The aim is to find the biaxial strain in the (001) plane at which K2BrCl (P4/mmm) has a volume per atom of 35.13 Å³, to within 0.09 Å³. Each run uses PBE+D4 in CP2K. The accessible settings are limited to -1, 0, +1 and +2 %.

The first run, at −1 %, gives 33.30 Å³. So far the result is too low. It is known that stretching a crystal usually gives it more volume. The search therefore moves to +1 %, which gives 34.49 Å³. The last two runs, joined by a straight line, meet the target near +2.1 %. Of the available settings, +2 % is closest. It gives 35.09 Å³. This is within the tolerance, and the search ends.